Problem: which of 9 films with (010) faces has a net spin moment per atom of 1.01 μB, within 0.09 μB? I calculate the net spin moment per atom with AM05 in SIESTA, one candidate at a time. I did not relax the structures again, as this had been done beforehand with PBEsol.

Earlier calculations give the density of states near the Fermi level of each candidate, as listed below.

```
candidate       crystal structure                     film  DOS within 0.2 eV of the Fermi level (states/eV per atom)
CoNi2Si3(010)                   –  10 Å, Co at the surface                                                       0.42
HfTaCrN3(010)                Imm2                    8.7 Å                                                       0.29
Fe2Co(010)                   Fmmm                    9.9 Å                                                       0.87
Mn2AsP(010)                Pmc2_1                    5.9 Å                                                       0.85
Fe5Ni(010)                   Cmmm                    7.8 Å                                                       1.07
FeCo(010)                  P2_1/m                    7.9 Å                                                       1.01
TiVO4(010)                   Cmmm                   13.0 Å                                                       0.39
Zr2VCN2(010)                 Imm2                    6.7 Å                                                       0.34
Fe3CoNiPd(010)               Amm2                    3.6 Å                                                       1.11
```

In earlier results for films with (010) faces, the net spin moment per atom is mostly larger when the density of states near the Fermi level is higher. This tells me which candidate to try.

The first candidate is Fe3CoNiPd(010). Its net spin moment per atom is 1.93 μB. Too high. I move to a lower density of states near the Fermi level and choose Mn2AsP(010) (0.85 states/eV per atom), which gives 0.97 μB. The result is within the tolerance, so this is the crystal I wanted.